Which of 11 crystals of space group P3m1 has an elastic constant C13 of 17.5 GPa, within 2.0 GPa? We compute the elastic constant C13 one candidate at a time with r2SCAN+rVV10 in the unnamed code. The table lists the volume per atom of each candidate, taken from earlier calculations.

\begin{tabular}{lr}
\hline
candidate & volume per atom (Å³) \\
\hline
AlGa5N6 & 11.148 \\
HfZnGe2O5 & 14.762 \\
Al4Se3S & 24.211 \\
Hf2SeS3 & 23.064 \\
Pb3I5Br & 41.288 \\
PbCl2 & 30.294 \\
CdPbI4 & 38.840 \\
Cd2TeSe & 31.436 \\
ZnHgSeS & 23.925 \\
PtSeO & 15.009 \\
InGe2BiS5 & 22.571 \\
\hline
\end{tabular}

Among crystals of space group P3m1, a larger volume per atom has mostly gone with a lower elastic constant C13 in earlier results. The choice follows this.

First up is ZnHgSeS: 45.2 GPa.

Too high. Next is PbCl2, with the larger volume per atom of 30.294 Å³, giving 16.2 GPa.

The target, 17.5 GPa, is met within tolerance, so the search ends with this crystal after two runs.